Which strain along [110] under uniaxial stress gives Si (diamond) the transverse strain we want?

At which strain along [110] under uniaxial stress does the transverse strain of Si (diamond) reach 0.44 %, to within 0.04 %? Calculations with SevenNet-0 in SevenNet 0.13.0 can answer that. The search is confined to -1.5, -0.75, +0.75 and +1.5 %, as these are the only settings at which runs can be made.

A first calculation is made at +0.75 %. It returns -0.20 %. It is well established that a crystal that is stretched in one direction usually shrinks across it. Given that the current value is too low, -1.5 % is the natural next choice, and it yields 0.42 %. Close enough: the search is complete.